The aim is to find, among 9 crystals with the rock-salt structure, one with a transverse speed of sound of 2.2 km/s within 0.1 km/s. Candidates are calculated one by one using PBE+D3 in CP2K 2026.2. For all candidates, the mean atomic mass is available in advance:

\begin{tabular}{lr}
\hline
candidate & mean atomic mass (u) \\
\hline
RbCl & 60 \\
AgI & 117 \\
NaCl & 29 \\
CdSe & 96 \\
CdS & 72 \\
AgBr & 94 \\
KCl & 37 \\
CdO & 64 \\
LiCl & 21 \\
\hline
\end{tabular}

The search draws on a trend seen in earlier results for crystals with the rock-salt structure, where a higher mean atomic mass mostly comes with a lower transverse speed of sound.

For the first candidate, NaCl, the result is 2.7 km/s.

As the value exceeds the target, a crystal with a higher mean atomic mass is chosen next. This is RbCl, at 60 u, and the result is 1.7 km/s.

A linear estimate from the last two results suggests a mean atomic mass of roughly 44 u. The nearest remaining candidate is KCl, at 37 u, which yields 2.2 km/s.

With this result inside the tolerance, the crystal sought has been found.